Search for a target minimum direct gap in a set of sheets that contain tellurium

Among 15 sheets that contain tellurium, a crystal with a minimum direct gap of 1.05 eV, within 0.07 eV, is sought. The candidates are calculated individually with rev-vdW-DF2 in VASP. The table below lists the mean nearest-neighbour distance of each candidate, taken from previous calculations.

```
candidate                          form  mean nearest-neighbour distance (Å)
WMoTe2S2                       3 layers                               2.5131
HgPbTe2                    single layer                               2.9097
BiSb5Te7Se2                single layer                               2.9806
GeSnTeS                        2 layers                               2.6577
SnSb2Te2S2                     2 layers                               2.8889
SnBiSbTe4          parallel, Te over Bi                               3.0927
Al2TeSe                    single layer                               2.5636
WTe2                           2 layers                               2.7350
AlInTeSe                   single layer                               2.6776
Bi3SbTe6                   single layer                               3.0739
Ge2BiSb3Te8                single layer                               2.9748
CdMoTeO6                   single layer                               1.8781
MoTe2        parallel, Te over a hollow                               2.7298
Pb4TeSe2S                      2 layers                               2.8389
Ge2Bi3SbTe8                    2 layers                               3.0147
```

Among sheets that contain tellurium, a larger mean nearest-neighbour distance has in earlier results mostly gone together with a smaller minimum direct gap. The search makes use of this tendency.

Ge2Bi3SbTe8 is calculated first. Its minimum direct gap is 0.55 eV.

The value lies below the target. Moving to a smaller mean nearest-neighbour distance, the next choice is Pb4TeSe2S (mean nearest-neighbour distance: 2.8389 Å), with the result 0.95 eV.

A straight line through the last two results puts the target at a mean nearest-neighbour distance of about 2.7950 Å. Of the remaining candidates, WTe2 comes closest (2.7350 Å), and it gives 1.07 eV.

With this result inside the tolerance, the crystal is identified and the search stops.